Which pressure brings HfNb2N3 (P2/m) to the wanted density

At which pressure does HfNb2N3 (P2/m) reach a density of 10.29 g/cm³, within 0.02 g/cm³? I worked this out with WC calculations in SIESTA 5.4.2. Runs are possible at 0, 5, 10 and 15 GPa and at no setting in between.

Starting at 10 GPa, the calculation gave 10.61 g/cm³. With the current value too high, and given that pressure raises the density, the sensible next step was 0 GPa. It produced 10.29 g/cm³. With that, the target of 10.29 g/cm³ is met within the tolerance, and the search is done.